Using VASP with PBE+D3(BJ), we look for the strain along [001] under uniaxial stress at which the volume per atom of TiBrN (Pmmn) comes to 17.6 Å³, to within 0.1 Å³. Sampling is restricted to -4.5, -3, -1.5 and 0 %, with nothing in between.

At 0 %, the first run gives 18.1 Å³. So far the result is too high. Because stretching a crystal usually gives it more volume, the search turns to -1.5 %. The run there gives 17.9 Å³.

Moving further in the same direction, a run at -3 % yields 17.6 Å³. The target of 17.6 Å³ is met within the tolerance, and the search is complete after three runs.

The table gives every run in order of execution.

\begin{tabular}{lr}
\hline
strain (\%) & volume per atom (Å³) \\
\hline
0 & 18.1 \\
-1.5 & 17.9 \\
-3 & 17.6 \\
\hline
\end{tabular}